The aim is to find the biaxial strain in the (0001) plane at which Al2AsP (R3m) has an in-plane stress of 0.9 GPa, to within 0.2 GPa. Calculations were performed with PET-MAD-S 1.6 using UPET. Calculations are available only at the following settings: -1, -0.5, +0.5 and +1 %.

Starting at −1 %, the value obtained is −1.7 GPa. As more stretching needs more tensile stress, and the value obtained so far was too low, the search continued with −0.5 %. The result was −0.8 GPa. From the last two points, a linear estimate puts the target at roughly +0.44 %. The nearest setting is +0.5 %, where the result is 0.8 GPa. This value lies within the tolerance of the target, and the search stops after three runs.